Finding the pressure that gives CoPd3Si2Ge2 (Pm) a desired density

At which pressure does the density of CoPd3Si2Ge2 (Pm) come to 8.530 g/cm³, within a tolerance of 0.020 g/cm³? To answer this, a series of r2SCAN calculations was run in VASP. Calculations are available only at 0, 3, 6 and 9 GPa, so the answer can be given only in terms of these settings.

The first run, at 0 GPa, gives 8.252 g/cm³. The present value is too low. Given that pressure raises the density, the appropriate step is towards 6 GPa, and the run at that setting returned 8.541 g/cm³. With this value inside the tolerance, the search is complete, having taken two runs in total. If one interpolates between the runs, exactly 8.530 g/cm³ is expected at about 5.77 GPa.